Task: find the share of Si replaced by Sn at which the band gap of SiO2 (P6_3/mmc) reaches 2.55 eV, within 0.10 eV. Calculations with PBEsol in SIESTA answer this. The available settings are 0, 25, 50, 75 and 100 %, and nothing in between can be run.

At 25 %, the first result is 2.87 eV. The value exceeds the target. To find the direction, a second run is made at 75 %. Result: 1.37 eV. With the target bracketed by 25 % and 75 %, 50 % is tried next. Result: 2.60 eV. Here the search ends, since the result is within the tolerance. Between the runs, exactly 2.55 eV would fall near 51.0 %.